At which thickness of a film with (110) faces does the ionisation energy of InAgSe2 (I-42d) come to 5.653 eV, within 0.005 eV? We answered this with PBE calculations in the unnamed code. Only 6.6, 8.8, 10.9 and 13.1 Å are available as settings for the runs.

We started at 8.8 Å. This gives 5.609 eV. Too low. The next run, at 13.1 Å, shows which way to go: it gives 5.541 eV. Since the result moved away from the target, we tried 6.6 Å instead. It gives 5.650 eV. This meets the target within the tolerance. The search required three runs.